Tuning the mean nearest-neighbour distance of Cr2Cu2AsP (P4mm) by shear strain between [110] and [001]

Which shear strain between [110] and [001] gives Cr2Cu2AsP (P4mm) a mean nearest-neighbour distance of 2.3735 Å? The tolerance is 0.0008 Å. Runs with PET-OMat-S in UPET 0.3.1 settle this. Each run must use one of the settings 0, +1.8, +3.6 and +5.4 %.

At 0 % the result is 2.3798 Å. The opening run used the extreme setting at one end. Its value lay above the target. The remaining candidates all lie on one side of it. Of these, +3.6 % comes next. It yields 2.3718 Å. The results at 0 % and +3.6 % bracket the target. A run at +1.8 % lies between them. Its value is 2.3758 Å. The results for +1.8 % and +3.6 % straddle 2.3735 Å. The two settings are neighbours, so no setting lies between them. Neither result is close enough. The closest setting is +3.6 %, with a value of 2.3718 Å. The target would be reached at about +2.8 % on a straight line.